We are looking for a crystal with a minimum direct gap of 6.108 eV, within 0.100 eV, among 12 crystals of three elements. The minimum direct gap of each candidate is calculated with G0W0@PBE in VASP 6.6.1, one by one. The crystal structures were relaxed beforehand with PBE+D3(BJ), a different method from the one used for these values. The table below gives the mean atomic mass, which is known for all candidates:

| candidate | structure | mean atomic mass (u) |
|---|---|---|
| BiSCl | Pnma | 92.2 |
| SnSeS | Cc | 76.6 |
| In2SeS | P6_3mc | 85.2 |
| CaZnCl4 | P2/m | 41.2 |
| InBrO | Pmmn | 70.2 |
| BiTeF | P6_3mc | 118.5 |
| La2I3Cl3 | Amm2 | 95.6 |
| ScAuCl4 | C2/m | 64.0 |
| SiGeS4 | P-4m2 | 38.2 |
| PtSnS4 | C2/m | 73.7 |
| AlPS4 | I222 | 31.0 |
| In2TeSe | R3m | 109.1 |

Among crystals of three elements, a higher mean atomic mass has mostly gone together with a smaller minimum direct gap in earlier results. That helps decide which candidate to try.

We start with BiTeF, which comes out at 1.798 eV. That falls short of the target, which points to a lower mean atomic mass. The choice is CaZnCl4, with a mean atomic mass of 41.2 u, and it comes out at 6.162 eV. So this is the crystal we set out to find, and it took two runs to get there.